Among 12 selenium-doped crystals, a crystal with a substitution energy of -1.26 eV, within 0.30 eV, is sought. Candidates are calculated one after the other with r2SCAN in the unnamed plane-wave code.

The distance to the site's neighbours of each candidate, as known from earlier calculations, is listed in the following table.

| candidate | crystal structure | defect | mean distance to neighbours (Å) |
|---|---|---|---|
| LaMo6S8 | R-3 | Se-doped, cell of 30 atoms | 2.6225 |
| AlIn3BiAs3 | Amm2 | Se-doped, cell of 32 atoms | 2.7016 |
| AlInAsP | Pmm2 | Se-doped, cell of 32 atoms | 2.6489 |
| Ga6PN5 | Cm | Se-doped, cell of 24 atoms | 2.4055 |
| Ca2Ta2O7 | Fd-3m | Se-doped, cell of 44 atoms | 2.4247 |
| AlIn5N6 | P3m1 | Se-doped, cell of 36 atoms | 2.5877 |
| Sr3Ti2O7 | I4/mmm | Se-doped, cell of 48 atoms | 2.4102 |
| InAs | rock salt | Se-doped, cell of 32 atoms | 2.8891 |
| MgCd2Hg2Te5 | I-4m2 | Se-doped, cell of 30 atoms | 2.7102 |
| Ga4Sb2AsP | Pm | Se-doped, cell of 32 atoms | 2.5892 |
| InCuO2 | R-3m | Se-doped, cell of 28 atoms | 2.1049 |
| Cs2RbF3 | Fmmm | Se-doped, −1.2% biaxial strain in the (110) plane, cell of 30 atoms | 3.2918 |

For selenium-doped crystals, it is known from earlier results that a larger distance to the site's neighbours mostly goes with a lower substitution energy. Candidates are chosen with this in mind. A first calculation was made for Se-doped AlInAsP, giving 0.75 eV. Since the result was too high, Se-doped InAs was chosen next for its larger distance to the site's neighbours of 2.8891 Å. A value of -1.24 eV was obtained. The target of -1.26 eV is met by this crystal, so the search is ended here.